## Searching among crystals of two elements for a prescribed density

This search targets a density of 5.35 g/cm³, within 0.30 g/cm³, among 12 crystals of two elements. Each candidate is calculated separately with LDA in GPAW 26.7.0. The following table gives the known mean atomic mass of every candidate.

```
candidate     structure  mean atomic mass (u)
BeS            wurtzite                    21
Na2Cl3             R-3c                    30
MoS2           P6_3/mmc                    53
Cs2S           P6_3/mmc                    99
TiS2          CdI2 type                    37
In2Sn      antifluorite                   116
Ag2Se              Cmcm                    98
Mo3Ge             Pm-3n                    90
TiS2              Fd-3m                    37
CrSi2            P6_422                    36
PbTe        zinc blende                   167
TiOs          CsCl type                   119
```

Guided by earlier results for crystals of two elements, in which the density is mostly higher where the mean atomic mass is higher, the search proceeds accordingly. Starting with BeS, we obtain a density of 2.45 g/cm³. Too low: the next candidate needs a higher mean atomic mass. MoS2, at 53 u, yields 5.24 g/cm³. This is the crystal sought, and the search ends after two runs.